Which of 13 films with (11-20) faces has an ionisation energy of 6.97 eV, within 0.10 eV? We calculate the ionisation energy one candidate at a time with HSE06@PBE in GPAW 26.7.0. The crystal structures had been relaxed with PBEsol before these calculations. The table lists the band gap for each candidate, taken from earlier calculations.

| candidate | crystal structure | film | band gap (eV) |
|---|---|---|---|
| MgZn2HgS4(11-20) | P3m1 | 3.9 Å | 3.5 |
| CdHgS2(11-20) | P3m1 | 8.3 Å | 2.2 |
| Al2GaAsP2(11-20) | P3m1 | 7.8 Å | 1.9 |
| MgGeO3(11-20) | R-3 | 9.9 Å | 4.4 |
| AlP(11-20) | wurtzite | 17.4 Å | 2.6 |
| AlIn2P3(11-20) | P3m1 | 8.1 Å | 2.1 |
| Cs2BrCl(11-20) | R-3m | 10.0 Å | 5.1 |
| Al2GaP3(11-20) | P3m1 | 5.8 Å | 1.2 |
| GaBN2(11-20) | R3m | 4.3 Å | 2.0 |
| ZnTe(11-20) | wurtzite | 8.5 Å | 3.0 |
| Al2O3(11-20) | R-3c | 9.5 Å | 5.0 |
| CaHfO2F2(11-20) | R3m | 3.7 Å | 5.8 |
| AlIn2As3(11-20) | P3m1 | 4.2 Å | 2.3 |

Among films with (11-20) faces, a larger band gap has mostly gone with a higher ionisation energy in earlier results, and the search uses this as a guide.

First, Al2GaP3(11-20): the result is 6.08 eV.

The result falls short of the target. We move to a larger band gap and take AlP(11-20) (2.6 eV), which yields 6.15 eV.

To raise the value, the next candidate has a larger band gap. This is MgZn2HgS4(11-20) at 3.5 eV, giving 6.90 eV.

With this, the crystal that was looked for is found.